### Selecting one of the crystals of space group I4/mcm that contain oxygen by lattice parameter a

The aim was to find, among 9 crystals of space group I4/mcm that contain oxygen, one whose lattice parameter a is 7.45 Å to within 0.02 Å. I used PET-OMat-S in UPET and calculated one candidate at a time.

The mean atomic mass of each candidate is already known and is listed below.

```
candidate	mean atomic mass (u)
Ba3GeO5	62.7
SrZrO3	45.4
BaZrO3	55.3
MgZrO3	32.7
SrTaNO2	62.9
CaTiO3	27.2
ScGaO3	32.5
SrRuO3	47.3
MgMnO3	25.4
```

For crystals of space group I4/mcm that contain oxygen, earlier results indicate that a higher mean atomic mass mostly goes with a larger lattice parameter a, and I chose the candidates with this in mind.

The first candidate is SrZrO3, and its lattice parameter a comes out as 5.81 Å. That is too low, so I turned next to a crystal with a higher mean atomic mass: Ba3GeO5, whose mean atomic mass is 62.7 u. It gives 7.44 Å. This is the crystal sought, with a value that matches 7.45 Å within the tolerance.